# Worked example: searching crystals that contain indium for a given band gap

Among 13 crystals that contain indium, we search for one with a band gap of 3.0 eV within 0.1 eV, calculating each candidate separately with HSE06 in VASP. All geometries come from an earlier relaxation with r2SCAN.

For every candidate, the mean atomic mass is known in advance:

\begin{tabular}{lrr}
\hline
candidate & structure & mean atomic mass (u) \\
\hline
In4TeSeO4 & Cmmm & 73 \\
Ga2InSbAs2 & P3m1 & 88 \\
Ga2In4As5P & Cm & 84 \\
In2BP3 & I-4m2 & 56 \\
In3AgAs2Te2 & P-4m2 & 107 \\
In4Sb3N & P-43m & 105 \\
Al3In2Sb2P3 & Cm & 65 \\
AlInCdO4 & Imma & 45 \\
In3Fe & P4\_2/mnm & 100 \\
ScInN2 & P-4m2 & 47 \\
In3SbAs2 & I-4m2 & 103 \\
Al7InAs8 & P-3m1 & 56 \\
GaInS3 & C2/m & 56 \\
\hline
\end{tabular}

Earlier results for crystals that contain indium show that those with a higher mean atomic mass mostly have a smaller band gap. This guides the choice of the next candidate.

We begin with Al3In2Sb2P3 and obtain 1.7 eV. To bring the value up, the next candidate has a lower mean atomic mass: AlInCdO4 (45 u). It returns 3.0 eV. This is the crystal we were looking for, so the search ends.